This section determines the share of In replaced by Al at which the volume per atom of In (I4/mmm) reaches 23.68 Å³, within 0.50 Å³, using PBEsol calculations in VASP. Calculations are available only at the settings 0, 25, 50, 75 and 100 %.

The first run, at 0 %, gives 25.52 Å³. The value from the first run, made at the end of the available range, is too high. The search accordingly moves to the settings that remain on one side, beginning with 25 %, which gives 23.52 Å³. This value lies within the tolerance of the target, so the search stops here.